To find the share of P replaced by N at which the shear modulus of TaNbP2 (C2) comes to 215 GPa (within 5 GPa), I ran PET-OMat-S calculations in UPET. The available runs are at 33.3, 66.7, 83.3 and 100 %, and computing at any other setting was not possible.

At 33.3 %, the first calculation comes out at 109 GPa. With the first run at the end of the range already too low, the search could only move one way. Running 66.7 % gave 125 GPa. Since the change was in the right direction but too small, 100 % comes next, with 215 GPa. Close enough: the result is within tolerance, and three runs were needed in total.